We look for the biaxial strain in the (001) plane that brings the minimum optical phonon frequency of SnSiO4 (Cmmm) to 128.77 cm⁻¹, with a tolerance of 1.00 cm⁻¹. The calculations use PBEsol as implemented in the unnamed code. Runs are only possible at the following settings: -3, -2, -1 and 0 %.

We start at 0 %, which gives 135.73 cm⁻¹.

With the first run already at an end of the range and its value too high, there was just one direction left to go. Moving that way to -2 % gave 120.49 cm⁻¹.

A linear estimate through the two most recent results points to about -0.9 %. At -1 %, the nearest setting available, we get 128.63 cm⁻¹.

This is close enough to the target of 128.77 cm⁻¹, within the tolerance, and the search ends after three runs.